# Determination of the strain along [1-100] under uniaxial stress that sets the volume per atom of AlNi (R-3m)

To find the strain along [1-100] under uniaxial stress giving AlNi (R-3m) a volume per atom of 12.774 Å³ (tolerance 0.007 Å³), a series of MEAM calculations was run in LAMMPS. Settings other than -1.6, -0.8, 0, +0.8 and +1.6 % cannot be run.

The search starts at 0 %, with a result of 12.848 Å³.

So far the value is too high. It is known that stretching a crystal usually gives it more volume. The next setting is therefore -0.8 %, which gives 12.811 Å³.

A linear estimate from the last two points puts the target near -1.60 %. The run at -1.6 %, the closest available setting, gives 12.772 Å³.

The result is within the tolerance, so no further runs are needed. Total: three runs.

The runs described above are listed below in the order in which they were performed.

```
strain (%)  volume per atom (Å³)
0                         12.848
-0.8                      12.811
-1.6                      12.772
```